The target is a minimum direct gap of 1.356 eV for In2SeS (Pm), within 0.009 eV. The setting to vary is the strain along [100] under uniaxial stress. Each run uses HSE06@PBE in GPAW. The structures come from an earlier relaxation with PBE+D3(BJ). Runs are possible only at -3, -2, -1 and 0 %.

The calculation at 0 % comes first. It gives 1.177 eV. The first value was too low, and it came from an end setting. Only one direction is open. The next run uses -2 % and gives 1.301 eV. The last two runs give a straight line. It reaches the target at about -2.9 %. We run at -3 %, the nearest setting, and get 1.352 eV. That is close enough. The search took three runs.